I want the biaxial strain in the (001) plane at which the density of TaW3N4 (Amm2) reaches 16.05 g/cm³, within 0.03 g/cm³. I calculate it with r2SCAN in VASP. The available settings are -1, 0, +1 and +2 %, and nothing in between.

At 0 % the result is 15.86 g/cm³.
I need to correct a value that is too low. Given that stretching a crystal usually lowers its density, the setting to try is −1 %. It yields 16.06 g/cm³.
That is within the tolerance, so I stop here.